We search for the pressure that sets the volume per atom of Mo (bcc) to 15.35 Å³ within 0.03 Å³. Each run uses r2SCAN in GPAW. Calculations are available only at 0, 3, 6, 9 and 12 GPa.

The first run, at 0 GPa, gives 15.70 Å³.

The current result is too high. It is known that pressure lowers the volume per atom. This points to 6 GPa, which yields 15.36 Å³.

The target, 15.35 Å³, is thus met within the tolerance. In total the search took two runs.